The density of HfO2 (P4_2/nmc) is to be brought to 7.4 g/cm³, within 0.3 g/cm³, by a suitable choice of share of Hf replaced by Ti. The calculations use SevenNet-0 in SevenNet. Calculations can be run only at the settings 0, 25, 50, 75 and 100 %, so the answer has to be taken from among these values.

The first run, at 75 %, gives 6.0 g/cm³. This lies below the target. To see which way the value moves, a second run is made at 50 %, which gives 7.5 g/cm³. With 7.5 g/cm³ at 50 %, the target is reached. In total, two runs were made.